# Selecting from crystals of space group Pm-3m that contain carbon by density of states near the Fermi level

This search aimed to find, among 9 crystals of space group Pm-3m that contain carbon, one whose density of states near the Fermi level came within 0.030 states/eV per atom of 0.864 states/eV per atom. Each candidate was calculated in turn with PBEsol using GPAW. These calculations were based on structures that had earlier been relaxed with PBE.

The following table lists the known mean atomic mass of each candidate.

\begin{tabular}{lr}
\hline
candidate & mean atomic mass (u) \\
\hline
LiCo3C & 39.1 \\
Fe4C & 47.1 \\
MgCo3C & 42.6 \\
Mn3GaC & 49.3 \\
Co3SnC & 61.5 \\
MgAg3C & 72.0 \\
ZnCo3C & 50.8 \\
Cu3HgC & 80.6 \\
MgNi3C & 42.5 \\
\hline
\end{tabular}

In selecting candidates, I relied on the trend found earlier for crystals of space group Pm-3m that contain carbon: those with a higher mean atomic mass mostly showed a lower density of states near the Fermi level.

For the first candidate, MgCo3C, the calculation gave a density of states near the Fermi level of 0.749 states/eV per atom. As the result lay below the target, LiCo3C was taken next for its lower mean atomic mass of 39.1 u, and it gave 1.028 states/eV per atom. From the last two results, a straight line suggested a mean atomic mass of about 41.2 u. Among those left, MgNi3C was nearest at 42.5 u, and its result was 0.884 states/eV per atom. The search therefore ended with this crystal, which came within the tolerance of the target.